For HfO2 (P4_2/nmc), find the share of Hf replaced by Ti that gives a density of 9.3 g/cm³, to within 0.3 g/cm³. You compute each setting with PBEsol in CP2K 2026.2. Only the settings 0, 25, 50, 75 and 100 % are available for runs.

You start at 0 % and obtain 10.8 g/cm³.

The first value is too high, and the setting behind it already lies at the edge of the range. The remaining candidates all lie on one side, and 50 % comes next. It yields 7.7 g/cm³.

A linear estimate from the last two runs points to about 24 %. You take the closest setting, 25 %, and get 9.3 g/cm³.

The value is within the tolerance, and the search ends after three runs.